Search over biaxial strain in the (0001) plane for the target volume per atom of Mg2SiGeO6 (R3)

At which biaxial strain in the (0001) plane does the volume per atom of Mg2SiGeO6 (R3) reach 9.475 Å³, within 0.010 Å³? We answer this with MACE-MPA-0 calculations in MACE 0.3.16. Our setup supports runs at -0.5, 0, +0.5 and +1 % only.

At 0 %, the first calculation yields 9.550 Å³. The value so far is too high. Since stretching a crystal usually gives it more volume, the search moves to −0.5 %, which gives 9.477 Å³. With the result inside the tolerance around the target of 9.475 Å³, the search finishes after two runs.